## Identifying a crystal with a prescribed bulk modulus among crystals with the rock-salt structure

Calculations with PBE+D4 in CP2K are used to find, among 8 crystals with the rock-salt structure, a crystal with a bulk modulus of 99 GPa, within 2 GPa. The candidates are treated one at a time. Previous calculations have established the volume per atom of each candidate. The table below presents these values.

| candidate | volume per atom (Å³) |
|---|---|
| LaN | 18.47 |
| LaP | 27.12 |
| CdSe | 23.00 |
| InP | 20.61 |
| LaSb | 34.09 |
| GaP | 16.57 |
| LaAs | 29.02 |
| LaBi | 35.87 |

In selecting candidates, use is made of the observation, based on earlier results for crystals with the rock-salt structure, that a larger volume per atom is mostly associated with a lower bulk modulus.

As the first candidate, LaAs is calculated, yielding a bulk modulus of 70 GPa. Since the result falls short of the target, the next candidate is chosen with a smaller volume per atom. This is InP, with a volume per atom of 20.61 Å³, and its calculation yields 83 GPa. This value is too low, so a crystal with a smaller volume per atom is considered next: GaP, whose volume per atom is 16.57 Å³. It gives 98 GPa. The deviation from the target lies within the tolerance. This crystal is accordingly the one sought, found after three runs.